The aim of this search is to find which of 8 crystals of space group P3m1 has an elastic constant C33 of 161.0 GPa, within 4.0 GPa. The elastic constant C33 is calculated with PBE in the unnamed code for one candidate at a time.

Earlier calculations give the mean nearest-neighbour distance for each candidate, as shown in the following table.

\begin{tabular}{lr}
\hline
candidate & mean nearest-neighbour distance (Å) \\
\hline
AlGaIn2Sb4 & 2.756 \\
NaCuCl2 & 2.428 \\
CaTiSeO2 & 2.164 \\
Si2Sn & 2.490 \\
YAlP2 & 2.468 \\
Pb6TeSe5 & 3.055 \\
AlIn2N3 & 2.034 \\
Cd3Te2Se & 2.772 \\
\hline
\end{tabular}

Earlier results for crystals of space group P3m1 indicate that a larger mean nearest-neighbour distance mostly goes together with a lower elastic constant C33. The choice of candidates was based on this.

As a starting point, YAlP2 is calculated, giving an elastic constant C33 of 104.1 GPa.

This is too low, so a crystal with a smaller mean nearest-neighbour distance is tried next: CaTiSeO2, whose mean nearest-neighbour distance is 2.164 Å. It gives 163.3 GPa.

With this result the search is complete: this crystal is the one that was looked for, and it took two runs to find it.